**NaBr (rock salt): finding the biaxial strain in the (001) plane that gives the wanted mean nearest-neighbour distance**

Using PW91 in VASP, I searched for the biaxial strain in the (001) plane at which NaBr (rock salt) has a mean nearest-neighbour distance of 2.9668 Å, within 0.0030 Å. Settings other than 0, +1.5, +3 and +4.5 % could not be run, so only those values are covered.

A first run at 0 % yields 3.0100 Å. With the first run at the end of the range already too high, the search could only move one way. Running +1.5 % gave 2.9888 Å. Based on a straight line through the previous two runs, about +3.1 % should do it. Running at +3 %, the nearest option, gives 2.9686 Å. That matches 2.9668 Å within tolerance, so the search is done.